Search among antimony-doped crystals for a given change in volume per atom

Target: a change in volume per atom of −0.29 %, within 0.07 %. Candidates: 8 antimony-doped crystals. Method: HSE06 in the unnamed code, one candidate at a time.

For each candidate, the distance to the site's neighbours is known from earlier calculations. The table shows these values.

```
candidate,crystal structure,defect,mean distance to neighbours (Å)
TaSi4C5,P3m1,"Sb-doped, cell of 40 atoms",2.126
AlP,zinc blende,"Sb-doped, cell of 54 atoms",2.564
ZrN,rock salt,"Sb-doped, cell of 32 atoms",2.304
Ni3Si,Cu3Au type,"Sb-doped, cell of 32 atoms",2.539
Mg2Si,antifluorite,"Sb-doped, cell of 48 atoms",2.912
Nb,bcc,"Sb-doped, cell of 54 atoms",2.907
ThBi,Imma,"Sb-doped, cell of 32 atoms",3.485
NbN,NiAs type,"Sb-doped, cell of 36 atoms",2.365
```

Earlier results for antimony-doped crystals show that those with a larger distance to the site's neighbours mostly have a smaller change in volume per atom. This guides the choice. Candidate 1 is Sb-doped TaSi4C5, with a result of 0.38 %. The result is above the target. Next is Sb-doped Ni3Si, whose distance to the site's neighbours is larger, at 2.539 Å. It gives 2.52 %. The result for Sb-doped Ni3Si moved away from the target, against the rule of thumb. So distance to the site's neighbours is not all that counts. The search goes on. As the result lies above the target, Sb-doped ThBi is chosen next for its larger distance to the site's neighbours of 3.485 Å. It yields −0.31 %. This crystal meets the target of −0.29 %. The search ends here.